Target: a uniaxial stress of −3.17 GPa for SnO2 (rutile), with a tolerance of 0.60 GPa. We vary the strain along [001] under uniaxial stress and calculate each case with PBEsol in VASP. The settings we can actually compute are -2, -1, +1 and +2 %, and no others.

The first calculation is at +2 %, and it gives 5.61 GPa. The value so far is too high. Since more stretching needs more tensile stress, the next setting to try is −1 %, and it gives −3.07 GPa. That is inside the tolerance. No further runs are needed.